We want to find the biaxial strain in the (001) plane at which Mo2B (I4/mcm) has an in-plane stress of -5.5 GPa, give or take 1.0 GPa. To get there, we run r2SCAN in VASP. Keep in mind that the choices are -2, -1, +1 and +2 %. We can't do a run at any other setting.

The first run, at +1 %, gives 5.1 GPa. We know that more stretching needs more tensile stress. With the current value too high, the sensible next step is -1 %, and that gives -5.2 GPa. That lands inside the tolerance around the target of -5.5 GPa, so we stop.